The task is to find the biaxial strain in the (001) plane for which the mean nearest-neighbour distance of CoSe (NiAs type) equals 2.471 Å, allowing 0.002 Å. Runs are done with PBE in VASP 6.6.1. Possible settings for the runs: -2, -1, 0, +1 and +2 % only.

Run 1, at 0 %, gives 2.463 Å. The result is too low, and stretching a crystal usually moves its atoms apart. Moved to +1 % accordingly, which gives 2.475 Å. No setting meets the tolerance. 0 % and +1 % are neighbours and the target of 2.471 Å lies between their results, but neither is close enough. Closest is +1 %, at 2.475 Å. A straight line between the two reaches the target at about +0.7 %.